Which of 11 crystals of two elements has a maximum zone-centre phonon frequency without LO shift of 336.7 cm⁻¹, within 20.0 cm⁻¹? The maximum zone-centre phonon frequency without LO shift is calculated with r2SCAN+D3(BJ)-ATM in the unnamed code, one candidate at a time. The volume per atom of each candidate, taken from earlier calculations, is listed below.

```
candidate	structure	volume per atom (Å³)
BP	zinc blende	11.566
MgS	wurtzite	22.398
AlS	P6_3mc	21.876
GaSe	P6_3mc	24.755
AlN	wurtzite	10.332
BN	wurtzite	5.870
GaN	wurtzite	11.300
HfS2	P2_1/c	19.941
InS	P6_3/mmc	26.650
NaH	rock salt	13.415
GeO2	I-42d	15.705
```

For crystals of two elements, a larger volume per atom has mostly been found together with a lower maximum zone-centre phonon frequency without LO shift in earlier results. The next candidate was selected on this basis.

1. First run, NaH: maximum zone-centre phonon frequency without LO shift 567.5 cm⁻¹.
2. To bring the value down, HfS2 is calculated (volume per atom 19.941 Å³, larger): 408.5 cm⁻¹.
3. Linear estimate: volume per atom about 22.888 Å³. The closest remaining candidate is MgS, at 22.398 Å³. Result: 346.9 cm⁻¹.

This matches the target within the tolerance, and the search ends with this crystal.